Target: a minimum direct gap of 2.954 eV for Li2TaNbO6 (R-3), within 0.010 eV, set by biaxial strain in the (0001) plane. Runs use PBEsol in GPAW. All calculations use structures relaxed earlier with PBE. The accessible settings are limited to -1.5, 0, +1.5 and +3 %.

First run: 0 %, with 2.881 eV.

Too low, with no direction known from one run. A second run at -1.5 % gives 2.951 eV.

The result is within the tolerance, so the search stops here, after two runs.